The aim is to set the biaxial strain in the (010) plane so that NbV (Cmmm) reaches a volume per atom of 15.747 Å³, to within 0.030 Å³. Calculations with MACE-MPA-0 in MACE 0.3.16 are used for this. We can only run the calculations at -2.4, -1.2, 0, +1.2 and +2.4 %.

To begin, we take 0 %. This yields 15.938 Å³. So far the value is too high. Since stretching a crystal usually gives it more volume, the search moves to -1.2 %. The result is 15.762 Å³. That is close enough to 15.747 Å³. The search stops after two runs.